We want the strain along [111] under uniaxial stress at which In4AsN3 (P-43m) has a volume per atom of 19.042 Å³, within 0.010 Å³. The calculations for this are done with PBE in VASP. One practical point before we go on: calculations can be done only at 0, +0.75, +1.5 and +2.25 %.

For a start, we try 0 %, which gives 18.973 Å³. The current result is too low. We can use what we know, namely that stretching a crystal usually gives it more volume, to pick +1.5 % as the next setting. It gives 19.102 Å³. With a straight line through the two latest results, we expect the target near +0.80 %. The nearest setting we have is +0.75 %, and there we get 19.035 Å³. Good, that lies within the tolerance of the target value. The search ends here.